## Biaxial strain in the (0001) plane needed to reach a target mean nearest-neighbour distance in LaLuSO2 (P3m1)

At which biaxial strain in the (0001) plane does the mean nearest-neighbour distance of LaLuSO2 (P3m1) reach 2.240 Å, within 0.001 Å? This is answered here by calculations with PBE in VASP 6.6.1. Keep in mind that runs exist only for -1.5, -0.75, 0, +0.75 and +1.5 %, so the answer must be one of these settings.

The first run, at +1.5 %, gives 2.249 Å. The value so far is too high. Since stretching a crystal usually moves its atoms apart, the next setting to try is +0.75 %, which gives 2.244 Å.

A straight line through the last two runs reaches the target at about +0.15 %. The nearest available setting is 0 %, which gives 2.240 Å. The value is within the tolerance, which completes the search after three runs.